For Ba2SrSn3O9 (P4/mmm), the density depends on the biaxial strain in the (001) plane. The search seeks a density of 6.765 g/cm³, within 0.030 g/cm³. The calculations use LAMMPS with rigid-ion Morse. The possible settings are -3, -1.5, 0, +1.5 and +3 %. Values between them were not calculated.

At 0 %, the first result is 6.894 g/cm³.

The result so far was too high. Since stretching a crystal usually lowers its density, the next run used +1.5 %. It gave 6.759 g/cm³.

The value is within the tolerance of the target, so the search stopped.

Interpolating between the runs, exactly 6.765 g/cm³ corresponds to about +1.43 %.